### A search among crystals of space group Fm-3m for a chosen mean nearest-neighbour distance

Among 12 crystals of space group Fm-3m, we look for a mean nearest-neighbour distance of 2.05 Å, within 0.04 Å. Calculations with CHGNet 0.3.0 in the chgnet package test the candidates one after another. The table lists the known mean atomic mass of each candidate:

```
candidate   mean atomic mass (u)
La2HfCoO6                   61.1
Cs2LiLaCl6                  62.4
Cs2KInF6                    53.4
Cr6Cu2CN                    46.5
Cs2PtI6                    135.8
Ca3In                       58.8
GaSn3                      106.5
Fe3Sn                       71.6
La2TiCdO6                   53.4
Cs2NiF6                     48.7
Rb2PtCl6                    64.3
AlCu3                       54.4
```

For crystals of space group Fm-3m, earlier results help. When the mean atomic mass is higher, the mean nearest-neighbour distance is mostly larger as well. The choice follows this trend.

Candidate one is Fe3Sn. Its calculated mean nearest-neighbour distance is 2.61 Å. Too high. We move to a lower mean atomic mass and pick Cr6Cu2CN (46.5 u). The result is 2.05 Å. Close enough. This is the crystal with a result near 2.05 Å, and no more candidates are needed.